# Crystals that contain aluminium: screening for a given shear modulus

I looked for a crystal among 9 crystals that contain aluminium with a shear modulus of 38.45 GPa, give or take 3.00 GPa. Each candidate was calculated in turn with HSE12s in the unnamed code. I collected the mean nearest-neighbour distance of the candidates from earlier calculations in this table:

```
candidate	structure	mean nearest-neighbour distance (Å)
Al3NiAg2	P4/mmm	2.653
AlGaAu2O4	R-3m	1.984
AlGaCu2O4	R-3m	1.874
Al2NiCu	Heusler	2.523
Al4Co2AgRu	I4/mmm	2.461
Al2NiPt	Heusler	2.571
AlGaAg2O4	R-3m	1.985
Al2NiAg	Heusler	2.622
Al4Co2RhRu	I4/mmm	2.489
```

In earlier results for crystals that contain aluminium, the shear modulus is mostly lower when the mean nearest-neighbour distance is larger. This trend guides the choice.

First candidate: Al4Co2RhRu, with 149.16 GPa.

Since the result is above the target, I picked Al3NiAg2, with a larger mean nearest-neighbour distance of 2.653 Å. Its result is 40.18 GPa.

This crystal fits the target within the tolerance, and I stopped the search after two runs.